Candidate by candidate, PBEsol calculations in VASP test 16 sheets that contain bromine for a band gap within 0.1 eV of 2.2 eV. Earlier calculations already give the mean nearest-neighbour distance of each candidate, listed below.

```
candidate    mean nearest-neighbour distance (Å)
ScNbBr2N2                                   2.25
CuBr2                                       2.54
TiCdBr5Cl                                   2.49
BiBr3                                       2.87
PbIBr                                       3.09
AlGaPBr                                     2.46
Ta3Br4Cl4                                   2.51
GeBr2                                       2.80
InBr                                        2.97
Y2CIBrN                                     2.18
La2C2IBr                                    2.31
Mg3Br4Cl2                                   2.57
NiCuBr4                                     2.49
Cd2Sn2P2IBr                                 2.72
MnCdBr2Cl2                                  2.60
Cr2SBr2O                                    2.26
```

For sheets that contain bromine, earlier results link the two properties: where the mean nearest-neighbour distance is larger, the band gap is mostly larger too. That pattern steers the search.

Y2CIBrN goes first, with a band gap of 0.0 eV. Too low. We turn to MnCdBr2Cl2, whose mean nearest-neighbour distance is larger at 2.60 Å, and obtain 1.8 eV. The last two results, joined by a straight line, suggest a mean nearest-neighbour distance of about 2.69 Å. Among those left, Cd2Sn2P2IBr (2.72 Å) fits best. Its result is 0.9 eV. The result for Cd2Sn2P2IBr moves away from the target, against the rule of thumb, so the mean nearest-neighbour distance is not all that counts. The search continues. To raise the value, we try InBr, with a mean nearest-neighbour distance of 2.97 Å, which is larger. It returns 2.2 eV. With that, the search finds its crystal and ends.